There are 11 crystals that contain mercury to choose from. We want one whose formation energy is -0.1798 eV/atom, within 0.0200 eV/atom, and we calculate one candidate at a time with LDA in VASP.

The table below gives the mean atomic mass of each candidate, which is known in advance.

| candidate | structure | mean atomic mass (u) |
|---|---|---|
| BeCd3Hg3S7 | R3m | 83.7 |
| Mg2CdHg2Se5 | I-4m2 | 95.7 |
| Zn5HgTe6 | P3m1 | 107.8 |
| RbHg2AsSe | I-4m2 | 128.1 |
| Li3Hg2SbO6 | C2/m | 53.3 |
| Zn2Hg2Te2SeS | Pmm2 | 112.3 |
| Hg2AsCl | R3m | 127.9 |
| Hg3SeS2 | P3m1 | 124.1 |
| MnHgTeSe | R-3m | 115.5 |
| Hg8Te4Se3S | P3m1 | 149.0 |
| ZnHgPt2Si4 | P-3m1 | 96.1 |

For crystals that contain mercury, earlier results suggest a pattern. Where the mean atomic mass is higher, the formation energy is mostly higher as well. We let this guide the search.

We start the search with Mg2CdHg2Se5 and obtain -0.6709 eV/atom. The result falls short of the target. So we look for a higher mean atomic mass and take Hg2AsCl, with 127.9 u. Its result is -0.1738 eV/atom. This crystal meets the target of -0.1798 eV/atom. The search took two runs.